**Crystals that contain cadmium: screening by bulk modulus**

This entry searches 13 crystals that contain cadmium for a bulk modulus of 59.0 GPa, allowing a deviation of 0.6 GPa. Each candidate is calculated separately with HSE06 in VASP. The table below gives, for each candidate, the volume per atom obtained in earlier calculations.

| candidate | volume per atom (Å³) |
|---|---|
| Cd2SeS (I-42d) | 27.209 |
| Cd2SiGeP4 (I-4) | 21.821 |
| CdSiSb2 (I-42d) | 30.206 |
| CdS (zinc blende) | 25.549 |
| CdSe (wurtzite) | 29.035 |
| Cd2Si2Sb3As (C2) | 28.524 |
| ScCdPS (R3m) | 25.720 |
| MgCdSe2 (P-4m2) | 27.610 |
| InCdPS (R3m) | 25.621 |
| Cd2TeS (I-42d) | 30.039 |
| CdSiSbAs (I2_12_12_1) | 26.972 |
| Cd2Si2SbAs3 (C2) | 25.389 |
| AlCd2AgS4 (I-42m) | 23.412 |

The selection is guided by a trend found earlier for crystals that contain cadmium: those with a larger volume per atom tend to have a lower bulk modulus. The first calculation concerns Cd2SiGeP4, and the result is 79.1 GPa. As the result exceeds the target, the next candidate should have a larger volume per atom. MgCdSe2, with 27.610 Å³, gives 49.8 GPa. According to a linear estimate, a volume per atom of approximately 25.792 Å³ should meet the target. The nearest of the remaining crystals is ScCdPS, whose volume per atom is 25.720 Å³, and the calculation gives 62.5 GPa. Since the value is too high, CdSiSbAs is calculated next, its volume per atom (26.972 Å³) being larger. The result is 58.7 GPa. This value agrees with the target of 59.0 GPa within the tolerance, so this crystal is the one sought.